**Screening films with (11-20) faces for a target ionisation energy**

The task is to find, among 8 films with (11-20) faces, a crystal whose ionisation energy is 6.244 eV within 0.070 eV. We use PBEsol in CP2K and calculate one candidate after the other. The structures used here come from an earlier relaxation with LDA.

The table below lists the band gap for each candidate, taken from earlier calculations.

| candidate | crystal structure | film | band gap (eV) |
|---|---|---|---|
| LiNbO3(11-20) | R3c | 10.1 Å | 3.12 |
| YScAlN3(11-20) | P3m1 | 6.3 Å | 1.30 |
| InGaZnO4(11-20) | R3m | 6.6 Å | 1.64 |
| InBP2(11-20) | R3m | 3.6 Å | 1.16 |
| Pb3TeSeS(11-20) | P3m1 | 4.3 Å | 1.46 |
| Al2Ga2As3P(11-20) | R3m | 9.8 Å | 0.67 |
| AlGa4P5(11-20) | R3m | 7.6 Å | 1.11 |
| Al3GaAsP3(11-20) | R3m | 9.7 Å | 0.79 |

Earlier results tell us something useful here: among films with (11-20) faces, the ionisation energy is mostly higher when the band gap is larger. The choice of candidates follows this trend. For LiNbO3(11-20), our first candidate, the calculation gives 7.167 eV. Too high. Next is Pb3TeSeS(11-20), whose band gap is smaller, at 1.46 eV. Its result is 4.692 eV. The result is below the target. We therefore pick a crystal with a larger band gap, InGaZnO4(11-20) (1.64 eV), and get 6.330 eV. The search ends here without a hit. The rule that guided it, combined with what we computed, points to a band gap somewhere from 1.46 eV to 1.64 eV. There is no untried candidate in that interval, so we stop. For the record, the closest result was the one for InGaZnO4(11-20), at 6.330 eV.